Locating the pressure at which K2AgSbBr6 (Fm-3m) reaches a target lattice parameter a

For K2AgSbBr6 (Fm-3m), we search for the pressure that brings the lattice parameter a to 10.811 Å within 0.020 Å. Each run is a SevenNet-l3i5 calculation in SevenNet. Only the settings 0, 1, 2, 3 and 4 GPa can be computed, and the search is restricted to these values.

Our starting point is 0 GPa, which gives 11.249 Å. The result so far is too high, and pressure usually shortens the lattice parameters. On that basis the search continues with 2 GPa, which returns 10.984 Å. Following a straight line through the last two runs leads to roughly 3.3 GPa. The closest available setting, 3 GPa, yields 10.884 Å. From the last two runs, a linear estimate gives about 3.7 GPa. At 4 GPa, the nearest available setting, the result is 10.798 Å. At 4 GPa we obtain 10.798 Å, close enough to 10.811 Å. That ends the search after four runs.